I want to find the pressure at which AlB3As2N6 (P3m1) has a lattice parameter c of 19.316 Å, to within 0.100 Å. The runs use PBE+D3(BJ) in VASP. Runs are possible only at the following settings: 0, 2, 4, 6 and 8 GPa.

Starting at 0 GPa, the calculation gives 21.119 Å. So far the result is too high. It is known that pressure usually shortens the lattice parameters. That points to 4 GPa as the next setting, and it gives 19.769 Å. A linear estimate from the last two points puts the target near 5.3 GPa. I run at 6 GPa, the closest setting, and get 19.375 Å. The result is within the tolerance, so no further runs are needed. The search took three runs in total.